Which of 10 crystals of space group I-4 has a mean nearest-neighbour distance of 2.355 Å, within 0.040 Å? We calculate the mean nearest-neighbour distance one candidate at a time with AM05 in SIESTA.

Each candidate comes with a known mean atomic mass, listed below.

\begin{tabular}{lr}
\hline
candidate & mean atomic mass (u) \\
\hline
Li3AgH8N4 & 12.05 \\
AlGaIn2N4 & 47.80 \\
Al2CuAgTe4 & 91.97 \\
LaYNb2O8 & 45.13 \\
ZrHfTiSiO8 & 39.47 \\
ZnIn2Te4 & 115.06 \\
LiAl2AgTe4 & 84.90 \\
ZrHfTiSiS8 & 50.18 \\
Ga2CdS4 & 54.30 \\
CaIn2Te4 & 111.45 \\
\hline
\end{tabular}

Among crystals of space group I-4, a higher mean atomic mass mostly goes with a larger mean nearest-neighbour distance, according to earlier results. This guides our choice of candidates.

We start with ZnIn2Te4, which gives 2.707 Å. The result exceeds the target. Next comes Al2CuAgTe4, whose mean atomic mass is lower at 91.97 u, and it yields 2.634 Å. The value lies above the target, so the next candidate has a lower mean atomic mass: LiAl2AgTe4 at 84.90 u, giving 2.672 Å. The rule of thumb fails for LiAl2AgTe4: its result moves away from the target. The mean atomic mass is not all that counts, and the search continues. Since the value is too high, we choose Ga2CdS4, with a lower mean atomic mass of 54.30 u, and obtain 2.341 Å. The result satisfies the target 2.355 Å, so the search ends here. It takes four runs.